# Finding the biaxial strain in the (010) plane that gives CdTiO3 (Pna2_1) a wanted minimum direct gap

At what biaxial strain in the (010) plane does CdTiO3 (Pna2_1) have a minimum direct gap of 2.275 eV, to within 0.009 eV? I find out with calculations in Quantum ESPRESSO, using PBEsol. Calculations can be done at -2.25, -1.5, -0.75 and 0 % and at no other settings.

Beginning with −0.75 %, I get 2.357 eV. This lies too high, but from one point I cannot tell which way the setting should move. A second run at 0 % gives 2.414 eV. The linear estimate through the last two points is −1.83 %. Taking the nearest available setting, −1.5 %, I obtain 2.277 eV. This meets the target of 2.275 eV within the tolerance, so no further run is needed.